Calculations with CHGNet 0.3.0+D3(BJ) in the chgnet package are used to find which of 9 sheets that contain selenium has an energy above the bulk of 0.38 J/m² to within 0.01 J/m², treating one candidate at a time.

Values of the mean nearest-neighbour distance from earlier calculations are available for all candidates and are collected below.

```
candidate	form	mean nearest-neighbour distance (Å)
Sb4Te3Se3	single layer	2.896
YGaSe3	single layer	2.547
HfSe2	5 layers	2.660
MoSe2	4 layers	2.533
WSeS	3 layers	2.455
Al2SeS	3 layers	2.378
BiSbSe3	2 layers	2.797
SiSeS	4 layers	2.353
WSe2	single layer	2.540
```

Among sheets that contain selenium, earlier results indicate that a larger mean nearest-neighbour distance mostly goes with a lower energy above the bulk. The search uses this as a guide.

1. The first crystal taken up is BiSbSe3, and its energy above the bulk is found to be 0.47 J/m².
2. Since the value exceeds the target, the next candidate should have a larger mean nearest-neighbour distance. The calculation for Sb4Te3Se3, whose mean nearest-neighbour distance is 2.896 Å, gives 0.38 J/m².

The crystal thus meets the target of 0.38 J/m², and the search concludes.